Searching crystals of space group Amm2 that contain antimony for a chosen formation energy

To find which of 8 crystals of space group Amm2 that contain antimony reached a formation energy of -0.53 eV/atom, within 0.01 eV/atom, candidates were calculated singly with SCAN in VASP. For each candidate, the volume per atom was known from previous calculations. These values are collected in the following table.

```
candidate       volume per atom (Å³)
Al2In4B2Sb3As5                24.827
Sc5HfFeSb2                    21.265
Al4SbAs3                      24.372
In4Sb3As                      33.093
Al4Sb3As                      27.666
ScHf5FeSb2                    20.270
Sc2Hf4FeSb2                   20.376
TaSbO5                        13.603
```

Earlier results for crystals of space group Amm2 that contain antimony showed that those with a larger volume per atom mostly had a higher formation energy, and this guided the choice.

1. First came TaSbO5, and its formation energy turned out to be -2.24 eV/atom.
2. The result fell short, so a crystal with a larger volume per atom came next. Al2In4B2Sb3As5, at 24.827 Å³, gave -0.06 eV/atom.
3. A straight line through the last two results put the target at a volume per atom of about 22.407 Å³. Of the remaining candidates, Sc5HfFeSb2 came nearest, with 21.265 Å³, and it gave -0.53 eV/atom.

This was the crystal in question, since its value lay within the tolerance of the target.